# Finding the biaxial strain in its plane that gives Hf6TeSeS10 (single layer) a chosen electron affinity

Task: find the biaxial strain in its plane at which Hf6TeSeS10 (single layer) has an electron affinity of 4.953 eV, give or take 0.005 eV. Each run uses PBE in Quantum ESPRESSO. Only a fixed set of settings is allowed: 0, +1, +2 and +3 %.

Run one, at +3 %, returns 4.864 eV. Starting at an extreme setting gave a value that was too low. Only one direction is now open. The next run uses +2 % and returns 4.896 eV. From the last two runs, a linear estimate gives roughly +0.2 %. The closest setting we can use is 0 %. There the value is 4.955 eV. That is close enough to 4.953 eV. The search stops after three runs.

The table below lists every run described above, in the order in which they were made.

| strain (%) | electron affinity (eV) |
|---|---|
| 3 | 4.864 |
| 2 | 4.896 |
| 0 | 4.955 |